This study addressed the biaxial strain in the (110) plane required for an in-plane stress of 3.462 GPa in NbAs (I4_1md), within 0.800 GPa. The in-plane stress was calculated with PBEsol using Quantum ESPRESSO 7.5. Only the settings -2, -1, +1 and +2 % were available for the calculations.

The search began at -1 %, which gave -4.323 GPa. It is known that more stretching needs more tensile stress. As the current value was too low, +2 % was tried next and yielded 7.190 GPa. A linear estimate from the last two runs placed the target near +1.0 %. The run at +1 %, the closest available setting, yielded 3.743 GPa. With this value within the tolerance, the search ended.